W3Mo2 (C2/m) with the biaxial strain in the (010) plane varied to match a required density

Task: find the biaxial strain in the (010) plane that gave W3Mo2 (C2/m) a density of 15.222 g/cm³, to within 0.040 g/cm³. The calculations were done with EAM in LAMMPS. Calculations were limited to the settings -2, -1, 0, +1 and +2 %.

Starting at 0 %, we found 15.557 g/cm³. Given a value that was too high, and given that stretching a crystal usually lowers its density, the search moved to +1 %. The calculation returned 15.377 g/cm³.

From the last two runs, a linear estimate put the target at about +1.9 %. The nearest setting we could use was +2 %. It gave 15.206 g/cm³. This fell within the tolerance, so the search was complete after three runs.

The following table summarises the runs in the order in which they were done.

| strain (%) | density (g/cm³) |
|---|---|
| 0 | 15.557 |
| 1 | 15.377 |
| 2 | 15.206 |